At what biaxial strain in the (100) plane does the density of ZrHfCo4Si4 (C2/m) reach 7.716 g/cm³, within 0.010 g/cm³? To be settled by PET-OMAD-S calculations in UPET. Only -0.75, 0, +0.75 and +1.5 % can be run, and nothing else is available.

Run 1, at 0 %, gives 7.856 g/cm³.
+0.75 % next, because the value is too high and stretching a crystal usually lowers its density. Result: 7.783 g/cm³.
A straight line through the last two runs reaches the target at about +1.44 %. Nearest available setting is +1.5 %, which gives 7.712 g/cm³.
Inside the tolerance, so search finished. Total: three runs.

Summary of the runs above, earliest first.

```
strain (%)  density (g/cm³)
0                     7.856
0.75                  7.783
1.5                   7.712
```